## Tuning the phonon-limited electron mobility at 300 K normal to the strained plane of CdS (zinc blende) by biaxial strain in the (111) plane

For CdS (zinc blende), the biaxial strain in the (111) plane is sought at which the phonon-limited electron mobility at 300 K normal to the strained plane equals 398.2 cm²/(V s) to within 2.0 cm²/(V s). The runs use PBEsol in Quantum ESPRESSO 7.5. The mobility also draws on other calculations: HSE06 bands from VASP, and GGA electron–phonon couplings from Quantum ESPRESSO. Calculations can be done at -2.25, -1.5, -0.75 and 0 % and at no other setting.

The first run, at 0 %, gives 384.4 cm²/(V s). A value that is too low at the outermost setting leaves a single direction open. The search therefore continues with -1.5 % and obtains 412.2 cm²/(V s).

A linear estimate from the last two runs puts the target at about -0.74 %. The nearest available setting, -0.75 %, gives 396.9 cm²/(V s). With this value the target of 398.2 cm²/(V s) is met, and no further run is needed.